ScInN2 (R3m): finding the biaxial strain in the (0001) plane that gives the wanted band gap

Here we look for a biaxial strain in the (0001) plane that brings the band gap of ScInN2 (R3m) to 1.688 eV. The tolerance is 0.004 eV. The runs use r2SCAN in VASP 6.6.1. We did not relax the structures with the same method. That step was done with PBEsol. The calculations can be done at -1.6, -0.8, 0, +0.8 and +1.6 %. No other settings are available.

First run: at 0 %, we get 1.669 eV.

This is below the target. One point alone shows no direction, so we add a run at +1.6 %. It gives 1.613 eV.

A straight line through the last two runs reaches the target at about −0.54 %. The nearest available setting is −0.8 %. It gives 1.688 eV.

Target met: −0.8 % gives 1.688 eV. In total we made three runs.